### The density of crystals with the rock-salt structure: a screening for a specified value

From a set of 8 crystals with the rock-salt structure, a crystal with a density of 6.27 g/cm³, within 0.20 g/cm³, is to be found. For this, RPBE calculations in GPAW 26.7.0 are carried out on one candidate after another. Values of mean atomic mass, already available for each candidate, are as follows.

| candidate | mean atomic mass (u) |
|---|---|
| SnSe | 98.84 |
| MgO | 20.15 |
| CaO | 28.04 |
| LiCl | 21.20 |
| ScS | 38.51 |
| NbW | 138.37 |
| AlCl | 31.22 |
| SnTe | 123.16 |

For crystals with the rock-salt structure, the density is mostly higher where the mean atomic mass is higher, according to earlier results. This relation informs the selection.

The first crystal taken up is NbW, and its density is found to be 11.77 g/cm³. The result lies above the target. Moving to a lower mean atomic mass, the next candidate is ScS (38.51 u), which gives 3.52 g/cm³. As the value is too low, a candidate with a higher mean atomic mass is selected, namely SnSe, with 98.84 u. Its result is 5.74 g/cm³. A straight line through the last two results puts the target at a mean atomic mass of about 113.24 u. Of the remaining candidates, SnTe comes closest (123.16 u), and it gives 6.03 g/cm³. The search was closed after four runs. The range in which the sought mean atomic mass should lie, 123.16 u to 138.37 u, was inferred from the accumulated results and the guiding rule. No untried candidate falls within it. The closest result was 6.03 g/cm³, obtained for SnTe.